**An effective electron mass to order: choosing from crystals that contain magnesium**

My aim was a crystal with an effective electron mass of 0.55 mₑ, within 0.02 mₑ, chosen from 15 crystals that contain magnesium. I calculated each candidate's effective electron mass in turn with PBE+D3(BJ) in SIESTA 5.4.2.

Here is the band gap of each candidate, as found in earlier calculations.

\begin{tabular}{lrr}
\hline
candidate & structure & band gap (eV) \\
\hline
MgZn2CdO4 & Pm & 0.820 \\
Mg2SiGeO6 & R3 & 4.221 \\
Mg2SiO4 & spinel & 4.772 \\
Mg3Ag2Te4 & P-43m & 1.068 \\
Ca2MgF6 & Immm & 6.654 \\
MgCdO2 & R-3m & 1.379 \\
MgZnO2 & P4/mmm & 1.677 \\
MgZn2CdTe4 & Cm & 1.446 \\
CaMg3H8 & Immm & 2.744 \\
MgGeO2 & P2\_1/m & 2.023 \\
Mg3GeO4 & Cmmm & 1.797 \\
MgZn3Se4 & Pmm2 & 1.663 \\
MgZn3Te4 & Pmm2 & 1.524 \\
MgSe & wurtzite & 2.745 \\
MgZnCdS2O & Cmc2\_1 & 1.342 \\
\hline
\end{tabular}

Among crystals that contain magnesium, earlier results suggest that a larger band gap mostly goes with a larger effective electron mass. That gave me a way to choose.

I started with Mg2SiGeO6, which gives 0.39 mₑ. Since the value is too low, I chose Mg2SiO4, with a band gap of 4.772 eV, which is larger. The result is 0.37 mₑ. That step with Mg2SiO4 took me further from the target, which shows that the band gap is not everything. The search goes on. Falling short of the target, I turned to a crystal with a larger band gap, Ca2MgF6 at 6.654 eV. It gives 0.54 mₑ. That value is what I was looking for, so the search ends with this crystal.